Which of 9 crystals that contain tellurium comes to a Fermi velocity of 3.16 ×10⁵ m/s, within 0.20 ×10⁵ m/s? Calculations with optB86b-vdW in VASP, made one candidate at a time, answer this. All structures had first been relaxed using PBE+D3(BJ).

Below, each candidate is listed with its mean atomic mass, which is already known.

| candidate | structure | mean atomic mass (u) |
|---|---|---|
| HfTeS | P3m1 | 112.7 |
| PtTe | rock salt | 161.3 |
| NbTeS | R3m | 84.2 |
| NbTe2 | CdI2 type | 116.0 |
| PtTe | R-3m | 161.3 |
| ZrTeSe | P3m1 | 99.3 |
| PtTe | NiAs type | 161.3 |
| Cu2TeS | P4mm | 71.7 |
| VTe2 | CdI2 type | 102.0 |

Earlier results show a tendency among crystals that contain tellurium: a higher mean atomic mass mostly goes with a higher Fermi velocity. This served as a guide for the choice. I began with NbTeS, which gave 2.21 ×10⁵ m/s. This is too low, so I turned to a crystal with a higher mean atomic mass: VTe2, whose mean atomic mass is 102.0 u. It gave 3.16 ×10⁵ m/s. That places the crystal within the tolerance, and the search among the candidates ended there.